This part of the work searches over pressure for ZrSO (P-4m2) until its volume per atom matches 15.3 Å³ to within 0.2 Å³, using PBEsol calculations in GPAW. We can carry out the calculations at 0, 5, 10 and 15 GPa, and at no other settings.

At 5 GPa, the starting point, the result is 16.8 Å³.
So far the result is too high. Since pressure lowers the volume per atom, we moved to 15 GPa next, and that gave 14.7 Å³.
The linear estimate from the two most recent runs is about 12.1 GPa, so we went to the nearest available setting, 10 GPa. That gives 15.3 Å³.
That is within the tolerance, so the search ends here after three runs.